## Screening films that contain oxygen for a chosen ionisation energy

Among 14 films that contain oxygen, one with an ionisation energy of 3.1 eV is sought. The tolerance is 0.2 eV. Candidates are calculated one after another with PBEsol in SIESTA 5.4.2. Previous calculations provide the band gap of all candidates. The table below lists them.

| candidate | crystal structure | film | band gap (eV) |
|---|---|---|---|
| Al2O3(100) | C2/m | 22.9 Å | 4.3 |
| Lu2Si2O7(110) | C2/m | 5.3 Å | 3.6 |
| LiAlO2(001) | P4_12_12 | 6.3 Å | 3.9 |
| MgO(11-20) | wurtzite | 9.9 Å | 3.2 |
| SrNiO2(001) | Cmcm | 7.4 Å | 0.2 |
| ZrTiO4(010) | Pc | 9.9 Å | 3.6 |
| BaHfAg2O4(010) | C2/m | 8.5 Å | 1.8 |
| AlAsN2O(010) | Cc | 5.8 Å | 1.7 |
| YAlO3(11-20) | P3m1 | 6.6 Å | 3.9 |
| MgTa2O6(100) | P4_2/mnm | 9.5 Å | 3.2 |
| CsReO4(001) | I4_1/amd | 14.7 Å | 4.1 |
| Mg2SiO4(010) | Pbam | 8.8 Å | 3.7 |
| Sr2CuO3(010) | Immm | 8.0 Å | 0.5 |
| BaNiO3(11-20) | P6_3mc | 5.6 Å | 0.8 |

Within films that contain oxygen, the ionisation energy is mostly higher where the band gap is larger. This rule from earlier results directs the search. Candidate 1 is MgO(11-20), with an ionisation energy of 5.5 eV. This result is too high. A crystal with a smaller band gap is therefore next. This is BaNiO3(11-20), with a band gap of 0.8 eV. It gives 4.2 eV. The target is lower than this. A smaller band gap is needed. SrNiO2(001), with 0.2 eV, yields 3.0 eV. The target of 3.1 eV is reached within the tolerance. This crystal is the answer, found after three runs.